The mean nearest-neighbour distance should be 2.55 Å, within 0.01 Å. Candidates: 10 crystals of two elements, calculated in turn with MEAM in LAMMPS 22 Jul 2025.

The mean atomic mass is already known for every candidate:

| candidate | structure | mean atomic mass (u) |
|---|---|---|
| Co5Pd3 | Amm2 | 76.7 |
| CuPd | CsCl type | 85.0 |
| FeNi | R-3m | 57.3 |
| Nb4C3 | R-3m | 58.2 |
| Co2Cu3 | R-3m | 61.7 |
| Fe4Co3 | R3 | 57.2 |
| Al3Fe4 | I4/mmm | 43.5 |
| Co3Cu5 | P-6m2 | 61.8 |
| Si4C | C2/m | 24.9 |
| Co5Ni | P2/m | 58.9 |

Among crystals of two elements, a higher mean atomic mass has mostly gone with a larger mean nearest-neighbour distance in earlier results. The search uses this to pick candidates.

The search starts at Co3Cu5, which gives a mean nearest-neighbour distance of 2.35 Å. To bring the value up, CuPd is chosen for its higher mean atomic mass (85.0 u). Result: 2.55 Å. This crystal matches the target within the tolerance, which ends the search after two runs.